The question here is which of 11 crystals that contain sulfur has a minimum direct gap of 3.7 eV, within 0.1 eV. The minimum direct gap is calculated for one candidate at a time with PBE0@PBE in GPAW 26.7.0. The structures used here were relaxed beforehand with LDA, a separate method from the one used for the properties. Each candidate's mean atomic mass is already known and serves as a guide. The values are listed below.

```json
[
  {"candidate": "LiBS2", "structure": "P3m1", "mean atomic mass (u)": 20.47},
  {"candidate": "Li2SnBiAsS6", "structure": "P3", "mean atomic mass (u)": 55.35},
  {"candidate": "MgPbS2", "structure": "R3m", "mean atomic mass (u)": 73.91},
  {"candidate": "MgS", "structure": "zinc blende", "mean atomic mass (u)": 28.18},
  {"candidate": "K2S", "structure": "antifluorite", "mean atomic mass (u)": 36.75},
  {"candidate": "HfS2", "structure": "Pca2_1", "mean atomic mass (u)": 80.87},
  {"candidate": "Zn2SeS", "structure": "R3m", "mean atomic mass (u)": 60.45},
  {"candidate": "Be3CdSe3S", "structure": "R3m", "mean atomic mass (u)": 51.05},
  {"candidate": "Ga2S3", "structure": "Cc", "mean atomic mass (u)": 47.13},
  {"candidate": "Zn6Te3SeS2", "structure": "Cm", "mean atomic mass (u)": 76.51},
  {"candidate": "K2PtSeS", "structure": "Pmmm", "mean atomic mass (u)": 76.86}
]
```

The choice is guided by earlier results for crystals that contain sulfur, where the minimum direct gap is mostly smaller when the mean atomic mass is higher. The first calculation, for K2S, yields 4.5 eV. With the last result too high, Li2SnBiAsS6 is chosen next for its higher mean atomic mass of 55.35 u. Its calculation gives 2.7 eV. A straight line through the last two results puts the target at a mean atomic mass of about 45.02 u. Of the remaining candidates, Ga2S3 comes closest with 47.13 u, and it gives 3.7 eV. This crystal satisfies the target within the tolerance, which ends the search after three runs.